Calculations with HSE06@PBE in GPAW 26.7.0 are used to determine the biaxial strain in the (001) plane at which ZnInSiN3 (Cc) has a band gap of 2.67 eV, to within 0.01 eV. The crystal structures entering these calculations had been relaxed with r2SCAN in a prior step. It should be kept in mind that the calculations were restricted to -1.2, 0, +1.2 and +2.4 %.

At 0 %, the initial run returns 2.84 eV. The value is too high, but with only one point the direction is unclear. A run at +2.4 % gives 2.67 eV. This result, 2.67 eV at +2.4 %, is within the tolerance, so +2.4 % is the answer.